Films that contain niobium and the search for a wanted ionisation energy

This section searches 10 films that contain niobium for an ionisation energy of 7.178 eV, with a tolerance of 0.060 eV. We compute the ionisation energy of one candidate after another with PBEsol in CP2K. We take the crystal structures from relaxations carried out beforehand with r2SCAN.

The starting point is the band gap of each candidate, which earlier calculations supply as follows.

| candidate | crystal structure | film | band gap (eV) |
|---|---|---|---|
| YNbO4(010) | C2/c | 10.9 Å | 3.48 |
| TaNbO5(010) | P2_1/m | 7.7 Å | 2.38 |
| MgTaNbO6(100) | P-42_1m | 4.7 Å | 3.11 |
| NbNiO4(001) | P2/c | 9.9 Å | 0.26 |
| Nb2O5(010) | Pmmn | 6.4 Å | 1.81 |
| NbVO5(010) | Cm | 5.5 Å | 1.82 |
| NbAlO4(001) | C2/m | 12.3 Å | 3.22 |
| ScNbO4(001) | P2/c | 10.1 Å | 3.03 |
| NbSi3C4(11-20) | R3m | 6.3 Å | 0.25 |
| LiNbO3(11-20) | R3c | 7.7 Å | 2.90 |

Among films that contain niobium, a larger band gap mostly goes with a higher ionisation energy, as earlier results show. The search uses this relation to choose its candidates.

We take ScNbO4(001) first and obtain an ionisation energy of 6.853 eV. This result is too low, so we turn to a crystal with a larger band gap: YNbO4(010), whose band gap is 3.48 eV. It gives 7.179 eV. This crystal matches the target 7.178 eV and ends the search after two runs.